At which share of S replaced by Se does the onset of strong absorption of CuInS2 (P-4m2) reach 2.34 eV, within 0.03 eV? We answer this with r2SCAN (shifted to the B3LYP gap) calculations in VASP 6.6.1. Calculations can be done at 0, 12.5, 62.5 and 87.5 % only.

We start at 0 %. The result is 2.74 eV. The first run was at an end of the available range, and the result came out too high. This leaves settings on one side only. The next choice is 62.5 %, which gives 2.35 eV. This is within the tolerance, so the search ends.